Calculations with PBEsol in GPAW 26.7.0 were run on 12 crystals that contain tin, one at a time, to find one whose band gap reached 1.872 eV within 0.100 eV. Geometry: relaxed with PBE prior to the calculations recorded here.

Known beforehand, the mean atomic mass of each candidate is listed below.

```
candidate           mean atomic mass (u)
Ca2TiSnO6 (Amm2)                   34.27
Hf2SnO6 (Immm)                     63.52
GeSnBi4Te8 (C2/m)                 146.29
SnSiO4 (I4_1/amd)                  35.13
GeSn2Te2Se (P3m1)                 107.37
Zn3GaPt3Sn (Amm2)                 121.23
V3Sn (P6_3/mmc)                    67.88
Ni3PtSi2Sn2 (Pm)                   83.09
MgCdSn2Se4 (Cmmm)                  86.25
Zr3Sn2Pb5O15 (R3m)                 71.48
ZrHfSn2O8 (I-4)                    52.93
HfSnO4 (P-4m2)                     60.20
```

For crystals that contain tin, earlier results showed mean atomic mass and band gap moving in opposite directions: where the mean atomic mass was higher, the band gap was mostly smaller. The candidates were chosen accordingly.

The search began with ZrHfSn2O8. Result: 2.899 eV.

Too high, so a crystal with a higher mean atomic mass was taken next: Ni3PtSi2Sn2 (mean atomic mass 83.09 u). It gave 0.000 eV.

The last two results, joined by a straight line, placed the target near a mean atomic mass of 63.61 u. The nearest candidate left, Hf2SnO6 at 63.52 u, was run next and gave 1.834 eV.

The value fell within the tolerance, so the search ended with this crystal.